Question: at which biaxial strain in the (0001) plane does the volume per atom of AlAu2PbO4 (P-6m2) reach 14.819 Å³, within 0.030 Å³? Answered by calculations with PET-OMat-S in UPET. Given: calculations can be carried out at 0, +1, +2 and +3 % and at no intermediate or further setting.

The first run is at 0 % and gives 14.191 Å³. The value is too low. Given that stretching a crystal usually gives it more volume, the appropriate next setting is +2 %. The run with +2 % gives 14.601 Å³.

Estimate (straight line, last two runs): +3.1 %. Available setting closest to it: +3 %, with 14.805 Å³. The result lies within the tolerance around the target 14.819 Å³. The search stops after three runs.